Calculations with r2SCAN in GPAW are used to find the thickness of a film with (100) faces at which the work function of RhW (Pmma) comes to 4.947 eV, within 0.009 eV. The available runs cover 6.6, 8.8, 11 and 13.2 Å and nothing in between.

The first run, at 11 Å, gives 4.828 eV.

The value is below the target. One point gives no direction, so we try 6.6 Å next and get 4.950 eV.

The value meets the target of 4.947 eV within the tolerance. The search is complete after two runs.